To find out which biaxial strain in the (11-20) plane brought the density of Al4Ag (P-6m2) to 4.446 g/cm³ (within 0.008 g/cm³), I did a series of calculations in UPET with PET-MAD-S 1.6. I was limited to runs at -2, -1, 0, +1 and +2 %, so no intermediate settings were tried.

The first run, at 0 %, gave 4.406 g/cm³.

With the result too low, I used the fact that stretching a crystal usually lowers its density to pick the side of the next step. −1 % gave 4.446 g/cm³. With that run inside the tolerance, the search was complete after two runs.